At which biaxial strain in the (100) plane does the density of Nb3Al7Ru2 (Fmmm) come to 6.075 g/cm³, within 0.006 g/cm³? Calculations with PBEsol in SIESTA answer this. Only the settings -1.5, -1, -0.5 and 0 % are available for this search.

At 0 %, the first calculation gives 6.034 g/cm³. The current value is too low. It is known that stretching a crystal usually lowers its density. This points the search to -1 %, and the run there gives 6.113 g/cm³. A straight line through the two latest results meets the target near -0.52 %. The closest available setting is -0.5 %, which gives 6.074 g/cm³. This lies within the tolerance, so the search stops here.